The aim is to find the strain along [100] under uniaxial stress at which the minimum optical phonon frequency of TiS3 (P2_1/m) reaches 82.1 cm⁻¹, to within 0.6 cm⁻¹. The minimum optical phonon frequency is calculated with PBE+D3(BJ) in the unnamed code. Calculations are available only at the following settings: -2.4, -1.2, 0, +1.2 and +2.4 %.

A first calculation at 0 % gives 76.3 cm⁻¹.

This is too low, and one run does not show which way to move, so a second run is made at −2.4 %. It gives 54.8 cm⁻¹.

A linear estimate from the last two runs puts the target at about +0.6 %. The closest setting available is +1.2 %, and it gives 82.4 cm⁻¹.

As this falls within the tolerance, the search is complete.